Using SevenNet-l3i5 in SevenNet, we search for the biaxial strain in the (100) plane that gives Cu2As2O7 (C2) a strain normal to the plane of 1.76 %, within a tolerance of 0.20 %. In this set of calculations, runs are possible at -2, -1, +1 and +2 % and nowhere in between.

A first run at +1 % comes out at -0.74 %.
So far the result is too low. We know that a crystal that is stretched in a plane usually gets thinner across it. That points us to -2 %, and this run gives 1.66 %.
That is within the tolerance, so the search ends here after two runs.